The target is a longitudinal speed of sound of 4.05 km/s, within 0.07 km/s. The candidates are 15 crystals that contain platinum. Each is calculated in turn with PET-OMat-S in UPET 0.3.1.

Earlier calculations give the mean nearest-neighbour distance of each candidate. The table lists these values.

| candidate | structure | mean nearest-neighbour distance (Å) |
|---|---|---|
| ThPt5 | P6/mmm | 2.78 |
| Al4CoNiPt2 | I4mm | 2.54 |
| Ni3Pd2PtRu2 | Pmm2 | 2.62 |
| MnFe6PdPt2 | P4mm | 2.56 |
| Al4CoNiPt2 | P4/mmm | 2.60 |
| Na2Pt | P6_3/mmc | 2.93 |
| Ni2CuPt | P-6m2 | 2.55 |
| CoNiPt | I4mm | 2.52 |
| LaGa5Pt | P4/mmm | 2.77 |
| Mg2TiMnPt2O8 | C2/m | 1.97 |
| V2NiPtSi2 | R3m | 2.38 |
| CoPt2RuSi4 | Pm | 2.39 |
| PdPtSi | Pm | 2.45 |
| Co6Pt2SiGe3 | P3m1 | 2.39 |
| Al2AuPt | P2_1/c | 2.54 |

Among crystals that contain platinum, a larger mean nearest-neighbour distance mostly goes with a lower longitudinal speed of sound. Earlier results show this. We use it to pick the next candidate. CoPt2RuSi4 is calculated first. Its longitudinal speed of sound is 5.54 km/s. The value is too high. We choose ThPt5, whose mean nearest-neighbour distance is larger, at 2.78 Å. It returns 4.06 km/s. This crystal meets the target of 4.05 km/s. The search stops here.